Ta3SbO10 (P4mm): finding the pressure that gives the wanted lattice parameter a

This report tracks a search: we vary the pressure for Ta3SbO10 (P4mm) until its lattice parameter a reaches 5.3065 Å within 0.0010 Å, calculating with PBE in SIESTA. At present the workflow accepts just the settings 0, 3, 6 and 9 GPa.

We start at 0 GPa and get 5.3200 Å.

The current value is too high, and pressure usually shortens the lattice parameters. The next run therefore uses 3 GPa and returns 5.3063 Å. That meets the tolerance, and the search for 5.3065 Å ends here.